Which of the crystals of space group I-4m2 that contain sulfur has the wanted band gap

We have 13 crystals of space group I-4m2 that contain sulfur and want one whose band gap is 2.179 eV, plus or minus 0.060 eV. One candidate at a time, we calculate it with HSE06@PBE in GPAW. Before these calculations, the crystal structures had already been relaxed with PBE.

The table gives the mean atomic mass for each candidate, which we have already.

\begin{tabular}{lr}
\hline
candidate & mean atomic mass (u) \\
\hline
Zn5Te2SeS2 & 72.5 \\
MgCd2S3 & 57.6 \\
Zn2CdSeS2 & 64.4 \\
Cd3Se2S & 87.9 \\
MgZn2SeS2 & 49.7 \\
Zn3Te2S & 80.6 \\
Zn2CdS3 & 56.6 \\
ZnCd2S3 & 64.4 \\
Cd5Se4S & 91.0 \\
Cd3Te2S & 104.1 \\
ZrHfS4 & 66.3 \\
Mg3Se2S & 43.8 \\
Y2GeS4 & 54.1 \\
\hline
\end{tabular}

We can lean on what is known for crystals of space group I-4m2 that contain sulfur. There, those with a higher mean atomic mass have mostly shown a smaller band gap, and this guides the choice.

So we try Zn3Te2S first, and the band gap is 1.772 eV. Too low. We go to a lower mean atomic mass and take Zn5Te2SeS2, whose mean atomic mass is 72.5 u. That gives 1.730 eV. Against what the rule of thumb suggests, Zn5Te2SeS2 takes us further from the target, which shows the mean atomic mass isn't the whole story. Since that's too low, we look for a lower mean atomic mass. For Zn2CdSeS2 the mean atomic mass is 64.4 u, and the result is 2.179 eV. This is close enough to the target of 2.179 eV, so the search can stop with this crystal.